To find a crystal with an effective hole mass of 1.3 mₑ, within 0.1 mₑ, candidates from a set of 9 crystals with the rock-salt structure are calculated one by one. The calculations use revTPSS in VASP. Listed below is the band gap for each candidate, known from calculations carried out earlier.

| candidate | band gap (eV) |
|---|---|
| BaO | 2.01 |
| RbBr | 4.68 |
| NaCl | 5.38 |
| BaS | 2.25 |
| MgS | 3.04 |
| NaBr | 4.47 |
| NaI | 3.98 |
| NaH | 4.37 |
| SrS | 2.52 |

Earlier results for crystals with the rock-salt structure show that those with a larger band gap mostly have a larger effective hole mass. This guides the choice of candidates.

The search starts with NaI, whose effective hole mass turns out to be 0.8 mₑ. That is below the target. The next candidate therefore has a larger band gap: NaCl, at 5.38 eV, which gives 1.3 mₑ. The search stops here, since this crystal is the one that was looked for.